For FePt (R-3m), find the shear strain between [0001] and [1-100] at which the mean nearest-neighbour distance comes to 2.6406 Å within 0.0010 Å. Each run is a calculation with MEAM in LAMMPS 22 Jul 2025. The setting must be one of 0, +1.5, +3 and +4.5 %, as no other runs are possible.

To begin, 0 % is tried, giving 2.6588 Å.

Result of the first run: too high, at an extreme setting. That leaves the settings on one side only. Next: +3 %, which gives 2.6401 Å.

The search therefore ends here, after two runs, with a result close enough to 2.6406 Å.

By interpolation, the setting for exactly 2.6406 Å is about +2.92 %.